Tuning the ionisation energy of InSb (zinc blende) by thickness of a film with (110) faces

The question is at which thickness of a film with (110) faces the ionisation energy of InSb (zinc blende) equals 4.726 eV, to within 0.005 eV. It is answered by LDA calculations carried out in VASP 6.6.1. The crystal structures were relaxed beforehand with PBE. Runs are available only at the following settings: 7, 9.4, 11.7 and 14.1 Å.

The initial calculation at 9.4 Å yields 4.783 eV. Since the value exceeds the target and a single point gives no slope, a run at 14.1 Å follows. Result: 4.727 eV. This is within the tolerance, and the search ends.